We want to find, among 9 crystals of space group Cm that contain carbon, one with a Debye temperature of 560.3 K (within 8.0 K). Each candidate is calculated in turn using MACE-MPA-0 in MACE. Here is the volume per atom for each candidate, taken from earlier calculations:

| candidate | volume per atom (Å³) |
|---|---|
| Ti5GeSnC5 | 11.8 |
| TiCrCN | 8.8 |
| SiGe4C5 | 12.1 |
| Ta5NbC3 | 13.9 |
| ZrCrCN | 10.3 |
| Hf2Ta3C5 | 12.3 |
| HfCrCN | 10.0 |
| Si10GeC | 18.9 |
| TaNb2VC2 | 13.3 |

Earlier results show that, for crystals of space group Cm that contain carbon, those with a larger volume per atom mostly have a lower Debye temperature. The choice of candidates follows this.

For the first calculation I took TiCrCN. The result is 751.2 K.

Since the result is too high, I moved to a crystal with a larger volume per atom, namely TaNb2VC2 (13.3 Å³), which gives 414.3 K.

A linear estimate based on the last two results points to a volume per atom of around 11.3 Å³. I took Ti5GeSnC5, whose volume per atom of 11.8 Å³ is closest, and got 562.5 K.

With this result the crystal counts as a match for 560.3 K, and no further candidates need to be checked.